In this exercise, the pressure is varied until the volume per atom of MgAlInO4 (R3m) lies within 0.020 Å³ of 10.928 Å³. The volume per atom is calculated with PBEsol in Quantum ESPRESSO. Runs can only be set up at the following settings: 0, 2, 4 and 6 GPa.

A first calculation at 0 GPa yields 11.169 Å³. So far the result is too high, and it is known that pressure lowers the volume per atom. The search therefore continues with 2 GPa and obtains 11.040 Å³.

Drawing a straight line through the last two results gives an estimate of about 3.7 GPa. We run at 4 GPa, the nearest available setting, and get 10.918 Å³. The target of 10.928 Å³ is now met within the tolerance, and the search is complete.

For reference, here are the runs just described, listed in the order in which they were done.

| pressure (GPa) | volume per atom (Å³) |
|---|---|
| 0 | 11.169 |
| 2 | 11.040 |
| 4 | 10.918 |